A mean nearest-neighbour distance of 2.402 Å, within 0.030 Å, is sought among 13 crystals of four elements. For this purpose, the candidates are calculated individually with VASP 6.6.1 at the PBE level. The table below summarizes the mean atomic mass of each candidate, which does not need to be calculated.

\begin{tabular}{lr}
\hline
candidate & mean atomic mass (u) \\
\hline
ReWMoO9 (P3m1) & 50.8 \\
KNaP2O6 (R3) & 22.0 \\
TiNbCrN3 (P3m1) & 39.1 \\
Co2PdPtO4 (C2/m) & 60.4 \\
Cd5HgSe4S2 (P3m1) & 95.2 \\
Zn5TeSe2S2 (R3m) & 67.7 \\
Al3BAs2P2 (Pmm2) & 37.9 \\
Ti2VNiSi4 (Pm) & 39.7 \\
La2Y2N3F3 (Pm) & 55.5 \\
Y2MgGeS6 (P-6m2) & 46.7 \\
Al3GaB2N6 (P31m) & 21.4 \\
Li6SbPTe8 (Amm2) & 75.9 \\
AlIn2Sb2P (C2/m) & 88.5 \\
\hline
\end{tabular}

For crystals of four elements, a higher mean atomic mass has been found in earlier results to go mostly with a larger mean nearest-neighbour distance, and the selection was guided accordingly.

1. A first calculation is performed for Al3GaB2N6 and yields a mean nearest-neighbour distance of 1.715 Å.
2. As the value falls short of the target, a candidate with a higher mean atomic mass is chosen, namely Zn5TeSe2S2 (67.7 u), which yields 2.428 Å.

As this value lies within the tolerance of the target, the search among the crystals was concluded with this candidate.